Calculations with PBEsol in VASP are used to establish the strain along [110] under uniaxial stress that gives PbCl2 (fluorite) a uniaxial stress of 0.621 GPa, to within 0.090 GPa. Calculations are available only at the settings -3, -1.5, +1.5 and +3 %.

A first calculation is made at -3 %, with the result -0.803 GPa.

So far the value is too low. It is known that more stretching needs more tensile stress, and the search is therefore moved to -1.5 %, where -0.409 GPa results.

A straight line through the last two runs reaches the target at about +2.4 %. The nearest available setting, +3 %, gives 0.858 GPa.

From a straight line through the two latest points, the target is expected at about +2.2 %. A run at +1.5 %, the nearest possible setting, gives 0.423 GPa.

Although the target of 0.621 GPa lies between the results for the adjacent settings +1.5 % and +3 %, both results are outside the tolerance, and the search is closed without a match. The closest value, 0.423 GPa, is obtained at +1.5 %. Interpolating linearly between the two results gives about +2.2 % for the target.